### Finding the biaxial strain in the (001) plane that gives AuBr (P4_2/ncm) the band gap we want

This example shows how to search for the biaxial strain in the (001) plane that brings the band gap of AuBr (P4_2/ncm) to 1.28 eV, within 0.01 eV. Each run is an LDA calculation in FLEUR. A separate method, PBE+D3(BJ), was used to relax the crystal structures before these calculations were run. Each calculation has to use one of the settings listed here: -1.6, -0.8, 0, +0.8 and +1.6 %.

A first run at 0 % returns 1.35 eV.

Too high, then. One run alone does not show the direction, so we also run at -1.6 %, which gives 1.27 eV.

That is close enough to the target of 1.28 eV, and we can stop.

An interpolation between the runs suggests that exactly 1.28 eV lies at about -1.400 %.